Identifying a crystal with the required maximum zone-centre phonon frequency without LO shift from among crystals that contain niobium

The task is to find which of 10 crystals that contain niobium has a maximum zone-centre phonon frequency without LO shift of 773 cm⁻¹, to within 20 cm⁻¹. The maximum zone-centre phonon frequency without LO shift is calculated for one candidate at a time with PET-OMat-S in UPET.

Known values of mean atomic mass for the candidates are as follows.

| candidate | structure | mean atomic mass (u) |
|---|---|---|
| Nb3Mo3CN5 | P4mm | 54.05 |
| TiNbCrN3 | P3m1 | 39.13 |
| ZrNb2 | cubic Laves | 92.35 |
| TiNbH4 | R-3m | 24.13 |
| TaNb2CN2 | P3m1 | 67.80 |
| Ta2NbSi3Ge3 | C2 | 84.11 |
| HfNbN2 | P-6 | 74.85 |
| NbSiCN | R3m | 36.75 |
| NbW3Si7Ge | Cm | 76.14 |
| Ti2NbVO8 | Cmm2 | 30.63 |

Past results for crystals that contain niobium suggest that a higher mean atomic mass mostly means a lower maximum zone-centre phonon frequency without LO shift, and this is used to guide the search.

We began with HfNbN2, which gives 661 cm⁻¹.

Next comes TaNb2CN2, chosen for its lower mean atomic mass of 67.80 u because the last result was too low, and it yields 666 cm⁻¹.

This is below the target, so a crystal with a lower mean atomic mass was chosen next: Nb3Mo3CN5, whose mean atomic mass is 54.05 u. It gives 631 cm⁻¹.

The result for Nb3Mo3CN5 moved away from the target, contrary to the rule of thumb, so the mean atomic mass is not the only factor at work. Next comes TiNbCrN3, chosen for its lower mean atomic mass of 39.13 u because the last result was too low, and it yields 565 cm⁻¹.

The result for TiNbCrN3 does not follow the trend with mean atomic mass, so the mean atomic mass is clearly not all that counts. Next comes Ti2NbVO8, chosen for its lower mean atomic mass of 30.63 u because the last result was too low, and it yields 783 cm⁻¹.

The result lies within tolerance of the target of 773 cm⁻¹, so the search closes with this crystal.